## Bi2S3 (single layer): finding the biaxial strain in its plane that gives a chosen film height

The task is to find the biaxial strain in its plane that gives Bi2S3 (single layer) a film height of 6.527 Å, to within 0.020 Å. The film height is calculated with r2SCAN in GPAW. The available runs are limited to -2, -1, 0, +1 and +2 %.

At 0 %, the calculation yields 6.611 Å. The value exceeds the target. To learn the direction, we try -1 %, which gives 6.687 Å.

The last two runs define a straight line. It meets the target at roughly +1.1 %, so the next run is at +1 %. The value is 6.535 Å. This meets the target of 6.527 Å within the tolerance. The search stops after three runs.